Screening films with (11-20) faces for a target ionisation energy

Which of 11 films with (11-20) faces has an ionisation energy of 6.2 eV, within 0.1 eV? To find out, the ionisation energy is calculated with PBE in Quantum ESPRESSO 7.5, one candidate at a time.

For every candidate, the band gap is known from previous calculations, as the following table shows.

```
candidate         crystal structure    film  band gap (eV)
Al2Ga2PN3(11-20)               P3m1   5.0 Å          1.184
Al2Ga2C3(11-20)                R-3m   6.7 Å          1.169
Ga2AsN(11-20)                   R3m   7.3 Å          0.478
ZnHgSeS(11-20)                  R3m   8.3 Å          1.143
In3As2P(11-20)                 P3m1   4.3 Å          1.626
SnPbTeS(11-20)                  R3m   6.6 Å          0.446
Mg2SeS(11-20)                   R3m  10.3 Å          2.804
Zn3CdO4(11-20)                 P3m1   5.0 Å          1.304
B2PN(11-20)                    P3m1   4.3 Å          0.203
Al4SbAs3(11-20)                 R3m   6.2 Å          0.159
Na3Ag2Cl5(11-20)               R-3m   4.0 Å          3.042
```

In earlier calculations on films with (11-20) faces, a larger band gap has mostly been accompanied by a higher ionisation energy, which gives the search a sensible direction.

First in line is Zn3CdO4(11-20), with a calculated ionisation energy of 5.9 eV. Since the value is below the target, the search moves to a crystal with a larger band gap, namely In3As2P(11-20) (1.626 eV), which gives 5.2 eV. Contrary to the rule of thumb, In3As2P(11-20) lands further from the target, a reminder that the band gap does not tell the whole story. The search continues from here. Since the value is below the target, the search moves to a crystal with a larger band gap, namely Na3Ag2Cl5(11-20) (3.042 eV), which gives 6.2 eV. This result is close enough to the target of 6.2 eV, which makes this crystal the one sought.